I searched 14 crystals of space group P-62m for one with a Debye temperature of 157.23 K, allowing 9.00 K either way. The Debye temperature of each candidate came from a separate SevenNet-0 calculation in SevenNet 0.13.0.

Previous calculations provide the mean nearest-neighbour distance of all candidates, as follows:

```
candidate    mean nearest-neighbour distance (Å)
Mg2SnF6                                     2.07
CaCuSi                                      2.71
ZrNiSn                                      2.70
Ni6Si2Ge                                    2.36
Ba3Sr2CaO6                                  2.60
ThAlRh                                      2.82
LaFeGe                                      2.73
MgFeGe                                      2.54
Ti3Co3Si2Ge                                 2.42
Hf2P                                        2.70
TiNiSi                                      2.41
Zr3Ga2Cu4                                   2.56
FeCo2MoP2                                   2.24
Zn2SnF6                                     2.12
```

Earlier results for crystals of space group P-62m show that those with a larger mean nearest-neighbour distance mostly have a lower Debye temperature. That gives a sensible way to choose which candidate to try.

For the first run I took MgFeGe, and the result is 332.20 K. That is too high, so the next candidate should have a larger mean nearest-neighbour distance: ThAlRh, with a mean nearest-neighbour distance of 2.82 Å. It gives 163.07 K. This is close enough to the target of 157.23 K, so the search ends here, after two runs.